At which pressure does the density of Si2Ge3Sn3 (Cm) reach 4.657 g/cm³, within 0.020 g/cm³? We answer this with PBE calculations in the unnamed code. Keep in mind that runs are possible only at 0, 1.5, 3 and 4.5 GPa.

The first run, at 0 GPa, gives 4.521 g/cm³.

So far the result is too low. We know that pressure raises the density, and this tells us which side to move to. The next setting is 3 GPa, and it gives 4.776 g/cm³.

A linear estimate from the last two runs puts the target near 1.6 GPa. We run at 1.5 GPa, the closest available setting, and get 4.654 g/cm³.

This matches the target of 4.657 g/cm³ within the tolerance, so the search stops after three runs.